The question here is at which thickness of a film with (11-20) faces the band gap of HgZnTe2 (R3m) reaches 0.824 eV, within 0.040 eV. I answered it with PBE calculations in Quantum ESPRESSO. Only a fixed set of settings could be run, namely 4.5, 6.8, 9.1 and 11.3 Å.

At 4.5 Å, the first calculation yielded 1.619 eV. At the extreme setting used first, the result came out too high. This left settings on one side only, and the following run, at 9.1 Å, gave 1.011 eV. The direction was correct, the distance not. At 11.3 Å, further along, the result was 0.796 eV. The result meets the target of 0.824 eV within the tolerance, which ended the search after three runs.

The runs described above are listed below in the order in which I carried them out.

| thickness (Å) | band gap (eV) |
|---|---|
| 4.5 | 1.619 |
| 9.1 | 1.011 |
| 11.3 | 0.796 |